We seek the biaxial strain in the (0001) plane at which the mean nearest-neighbour distance of ZrHf4N5 (R-3m) comes to 2.248 Å, within 0.001 Å. Each run is a calculation with PET-MAD-S 1.6 in UPET 0.3.1. Calculations can be run only at the settings -1.5, -1, -0.5 and 0 %.

The first run, at 0 %, gives 2.259 Å. The value so far is too high. It is known that stretching a crystal usually moves its atoms apart. The next setting is therefore -0.5 %, on the side this points to. It gives 2.255 Å. The last two runs define a straight line. It meets the target at roughly -1.37 %, so the next run is at -1.5 %. The value is 2.248 Å. With this result the target is met within the tolerance. In total the search took three runs.